**Determination of the biaxial strain in the (0001) plane at which Al5GaN6 (P31m) attains a specified minimum direct gap**

Calculations with r2SCAN in VASP are used to establish the biaxial strain in the (0001) plane that gives Al5GaN6 (P31m) a minimum direct gap of 4.23 eV, to within 0.02 eV. All crystal structures had first been relaxed with PBEsol before the values were calculated. The available settings are restricted to -0.8, 0, +0.8 and +1.6 %.

A first calculation is made at 0 %, with the result 4.39 eV. This is too high. Since one run does not show which direction to take, a second run is made at +0.8 %, giving 4.23 eV. With this result inside the tolerance, the search is complete after two runs.